We determine the pressure at which the change in volume per atom of Se (C2/m) reaches -6.5 %, within 0.3 %, using r2SCAN calculations in VASP. Calculations are available only at 1.5, 3, 4.5 and 6 GPa.

The calculation at 3 GPa, the starting point, gives -4.8 %.

Since the result exceeds the target and the direction of change is not yet known, a second run follows at 4.5 GPa, yielding -6.7 %.

The result meets the target of -6.5 % within the tolerance, ending the search after two runs.